## KNiPS4 (P4_2/mnm): the biaxial strain in the (001) plane that gives a chosen volume per atom

For KNiPS4 (P4_2/mnm), the biaxial strain in the (001) plane is sought at which the volume per atom equals 26.4 Å³ to within 0.1 Å³. The runs use PBEsol in VASP 6.6.1. Calculations can be done at 0, +1, +2 and +3 % and at no other setting.

The first value, obtained at +2 %, is 26.7 Å³. It is known that stretching a crystal usually gives it more volume. With the current value too high, the search continues at 0 %, which yields 26.1 Å³.

By a linear estimate from the last two runs, the target lies at about +1.0 %. The next run is at +1 %, the nearest available setting, and gives 26.4 Å³. This agrees with 26.4 Å³ to within the tolerance, and the search is complete.